The aim is to find the thickness of a film with (010) faces at which the density of states near the Fermi level of WP2 (Cmc2_1) equals 0.757 states/eV per atom to within 0.020 states/eV per atom. Calculations were performed with PBE in CP2K 2026.2. Calculations are available only at 5.5, 11.1, 16.6 and 22.2 Å.

At 11.1 Å, the first calculation yields 0.375 states/eV per atom. Too low. With only one run, the direction is unknown, so 16.6 Å was tried next. The result is 0.323 states/eV per atom. Moving in the opposite direction, to 5.5 Å, gives 0.767 states/eV per atom. This is within the tolerance, and the search ends after three runs.